Finding the pressure that gives ZnBeS2 (P-4m2) a chosen minimum direct gap

At which pressure does the minimum direct gap of ZnBeS2 (P-4m2) come to 4.14 eV, within 0.01 eV? The following runs with HSE06+D3(BJ) in VASP settle this. The relaxation of the structures was carried out with PBEsol, before the calculations reported here. Calculations are available only at the following settings: 0, 1.5, 3 and 6 GPa.

The search begins with a run at 0 GPa, which gives 4.17 eV. The first run used the setting at one end of the available range, and its result was too high. That leaves only the settings on one side, so the workflow moves on to 3 GPa, which gives 4.11 eV.

Drawing a straight line through the last two results, we expect the target near 1.5 GPa. We run the closest available setting, 1.5 GPa, and get 4.14 eV. With that, the target is reached within the tolerance and the workflow stops.